Matching a wanted shear modulus among crystals of space group P4mm that contain bismuth

I had 8 crystals of space group P4mm that contain bismuth and wanted one with a shear modulus of 17.67 GPa, give or take 0.50 GPa. Using PET-OMat-S in UPET, I calculated the shear modulus for one candidate after another.

Earlier calculations already give the mean nearest-neighbour distance of each candidate, and I have collected them in the table below.

```
candidate,mean nearest-neighbour distance (Å)
K2Mg2BiSb,3.21
Ru4BiP,2.39
Li2Mg2BiAs,2.74
Ba2Pd4Bi3P,2.84
Sr2SnBiP2,2.71
LaYAu2Bi4,3.16
Rb2Mg2BiSb,3.25
Cs2Mg2BiSb,3.29
```

Earlier results for crystals of space group P4mm that contain bismuth show that those with a larger mean nearest-neighbour distance mostly have a lower shear modulus, and I used this to guide my choice. I began with Cs2Mg2BiSb and got 10.84 GPa. Since the value is too low, I chose LaYAu2Bi4, with a mean nearest-neighbour distance of 3.16 Å, which is smaller. The result is 17.76 GPa. This is the crystal I was looking for, and the search ends after two runs.